Li4AgF5 (R-3m): matching a target volume per atom through the biaxial strain in the (0001) plane

We searched for the biaxial strain in the (0001) plane at which Li4AgF5 (R-3m) had a volume per atom of 9.88 Å³, allowing a deviation of 0.02 Å³. All runs used PBE in VASP 6.6.1. We restricted ourselves to 0, +1, +2 and +3 %, because no calculations could be carried out at any other setting.

We began with a run at 0 %, which gave 9.60 Å³. At this point the value was too low. We knew that stretching a crystal usually gives it more volume, so we chose +2 % as the next setting, on the side that this pointed to. It gave 9.89 Å³. Since this was close enough to the target of 9.88 Å³, no further runs were needed. An interpolation between the runs put the exact value of 9.88 Å³ at about +1.93 %.